A search among hafnium-doped crystals that contain oxygen for a crystal with a given substitution energy

This protocol describes a search through 10 hafnium-doped crystals that contain oxygen for a substitution energy of -0.9 eV, within 0.1 eV. The candidates are calculated one by one with UPET at the PET-OMAD-S level. The following table gives, for each candidate, the change in volume per atom as found in earlier calculations.

```
candidate	crystal structure	defect	change in volume (%)
SiO2	P4_2/mnm	Hf-doped, cell of 24 atoms	7.6
LaAlO3	R-3c	Hf-doped, cell of 40 atoms	-0.3
PbTiO3	P4mm	Hf-doped, cell of 30 atoms	1.5
Zr5Ga3O	P6_3/mcm	Hf-doped, cell of 36 atoms	-0.2
BiVO4	I4_1/a	Hf-doped, cell of 24 atoms	1.5
NaPd3O4	Pm-3n	Hf-doped, cell of 32 atoms	1.9
TiO2	P4_2/mnm	Hf-doped, cell of 24 atoms	2.5
Ba2ZrTiO6	Fm-3m	Hf-doped, cell of 40 atoms	-0.3
Ti2O3	R-3c	Hf-doped, cell of 40 atoms	1.4
Si3GeO8	P2/m	Hf-doped, cell of 48 atoms	2.3
```

Earlier results for hafnium-doped crystals that contain oxygen show that those with a larger change in volume per atom mostly have a lower substitution energy. This guides the choice of the next candidate. Run 1: Hf-doped NaPd3O4, which gives -6.0 eV. The value falls short of the target. A candidate with a smaller change in volume per atom is Hf-doped LaAlO3 (-0.3 %), and its result is 0.0 eV. Joining the two latest results by a straight line, we expect the target near a change in volume per atom of 0.0 %. We take Hf-doped Zr5Ga3O, whose change in volume per atom of -0.2 % is nearest, and obtain 0.2 eV. Hf-doped Zr5Ga3O does not follow the rule of thumb: its result lies further from the target. This shows that the change in volume per atom is not all that matters. The search continues. We are above the target and go to a larger change in volume per atom: the calculation for Hf-doped PbTiO3, with a change in volume per atom of 1.5 %, yields -1.0 eV. Hence this crystal is the one we set out to find, and the search ends.